This search looks for a substitution energy of 0.59 eV, within 0.10 eV, among 9 aluminium-doped crystals. Each candidate is calculated in turn, using PBEsol in GPAW 26.7.0. Earlier calculations give the change in volume per atom of every candidate. The values are listed below.

| candidate | crystal structure | defect | change in volume (%) |
|---|---|---|---|
| LuInAu2 | Heusler | Al-doped, cell of 32 atoms | −0.7 |
| Cu2HgSnS4 | I-42m | Al-doped, cell of 32 atoms | −1.9 |
| Si3Ge | C2/m | Al-doped, cell of 32 atoms | 0.4 |
| Si7Ge | P-43m | Al-doped, cell of 32 atoms | 0.7 |
| ZnCd3Se4 | P-43m | Al-doped, cell of 32 atoms | 1.3 |
| Ge3Sn3N8 | R-3m | Al-doped, cell of 28 atoms | −2.5 |
| SiPbC2 | P-4m2 | Al-doped, cell of 32 atoms | −2.4 |
| Co4Si3Ge | R3 | Al-doped, cell of 32 atoms | 2.2 |
| TaSiC2 | P3m1 | Al-doped, cell of 36 atoms | 0.8 |

For aluminium-doped crystals, earlier results link the two properties. Those with a larger change in volume per atom mostly have a higher substitution energy. The next candidate is chosen on this basis.

Candidate 1 is Al-doped Cu2HgSnS4, with a result of −1.45 eV. This is too low. So a crystal with a larger change in volume per atom is next: Al-doped Si3Ge, with 0.4 %. It gives 0.82 eV. Too high. We pick a candidate with a smaller change in volume per atom, Al-doped LuInAu2 (−0.7 %). The result is −0.22 eV. The search ends without a match. Based on the results so far and the search rule, the wanted crystal should have a change in volume per atom between −0.7 % and 0.4 %. No untried candidate has a change in volume per atom in that range. The closest result was for Al-doped Si3Ge, with 0.82 eV.